Our aim was to locate the biaxial strain in the (001) plane at which MgZnSn4O10 (Amm2) has an in-plane stress of −4.2 GPa, allowing a deviation of 0.6 GPa, and we did this through a series of r2SCAN calculations in VASP 6.6.1. Our runs are restricted to -2, -1, +1 and +2 %, which means any answer must come from among these points.

The search opened with a run at +1 %, which gave 2.7 GPa. The value obtained so far was too high, and since more stretching needs more tensile stress, the search moved to −2 %, which gave −5.9 GPa.

From a linear estimate based on the last two runs we expected the target at about −1.4 %, so we ran at −1 %, the closest setting available, and obtained −2.8 GPa. The settings −2 % and −1 % are neighbours, and the target of −4.2 GPa lies between their results, yet both miss it by more than the tolerance allows. The closest result came from −1 %, at −2.8 GPa, and a linear interpolation suggests the target would be reached at about −1.5 %.